The mean nearest-neighbour distance of Hg2TeS (P3m1) as a function of biaxial strain in the (0001) plane

The aim is to find the biaxial strain in the (0001) plane that brings the mean nearest-neighbour distance of Hg2TeS (P3m1) to 2.6187 Å, to within 0.0007 Å. Calculations use PBEsol in VASP 6.6.1. Any run has to use one of -0.5, 0, +0.5 and +1 %.

At +1 %, the first result is 2.6280 Å.
It is known that stretching a crystal usually moves its atoms apart. As the current value is too high, the search moves to 0 % and obtains 2.6183 Å.
That is close enough to the target of 2.6187 Å, and the search stops here.
By interpolation, the setting for exactly 2.6187 Å is about +0.041 %.